**Search among crystals of space group Pmn2_1 for a given band gap**

Goal: find which of 12 crystals of space group Pmn2_1 has a band gap of 0.732 eV, within 0.040 eV. The band gap is calculated for one candidate at a time with PBE+D3(BJ) in GPAW 26.7.0.

The candidates, with formation energy as known from earlier calculations:

```
candidate  formation energy (eV/atom)
WTe2                            −0.09
Sb4Se3S3                        −0.32
W2TeSe3                         −0.43
WMoTe3S                         −0.33
WSe2                            −0.46
Bi2PICl2                        −0.60
InAuPCl                         −0.19
CuSbCl2F2                       −1.23
WS2                             −0.78
TaIrTe4                         −0.35
NbSbO4                          −2.06
In4Se3S                         −0.51
```

Earlier results for crystals of space group Pmn2_1 show that those with a higher formation energy mostly have a smaller band gap. This guides the choice.

1. InAuPCl is calculated first and gives 0.000 eV.
2. That is below the target, so the next candidate should have a lower formation energy: WS2, whose formation energy is −0.78 eV/atom. It gives 0.000 eV.
3. Since the value is too low, CuSbCl2F2 is tried next for its lower formation energy of −1.23 eV/atom. It gives 0.959 eV.

Target 0.732 eV not reached. The rule behind the search and the results to date point to a formation energy between −1.23 eV/atom and −0.78 eV/atom. No untried candidate lies there. The closest result came from CuSbCl2F2, with 0.959 eV.